The task is to find which of 13 crystals of three elements reaches a band gap of 2.614 eV ±0.200 eV. Candidates are run one by one with HSE06 in the unnamed code. Geometries come from an earlier relaxation with PBE. Each candidate's mean atomic mass is known in advance:

| candidate | structure | mean atomic mass (u) |
|---|---|---|
| SrMnF4 | I4/mcm | 36 |
| CdHgS2 | Pmn2_1 | 94 |
| Sc3GaO6 | R-3 | 30 |
| NbCu3S4 | P-43m | 51 |
| W2MoN3 | Cm | 84 |
| Si3Ge3N8 | P-6 | 30 |
| MgZn3O4 | Pm-3m | 36 |
| Ga3As2N | P3m1 | 62 |
| Sc3InN4 | Pm-3m | 38 |
| Nb4AlN5 | C2/m | 47 |
| Si4SnC5 | I-4m2 | 29 |
| ZrGeTe | P4/nmm | 97 |
| HfTiO4 | C2/m | 48 |

For crystals of three elements, previous calculations show mean atomic mass and band gap mostly moving in opposite directions: a higher mean atomic mass, a smaller band gap. The choice follows from that.

1. I started with HfTiO4. Its band gap comes out as 4.302 eV.
2. Since the value is too high, the next candidate is Ga3As2N, whose mean atomic mass is higher (62 u). Result: 0.000 eV.
3. By a linear estimate the target needs a mean atomic mass of about 53 u. I ran NbCu3S4 (51 u), the nearest remaining, and got 2.678 eV.

So this one matches 2.614 eV, and the search ends here.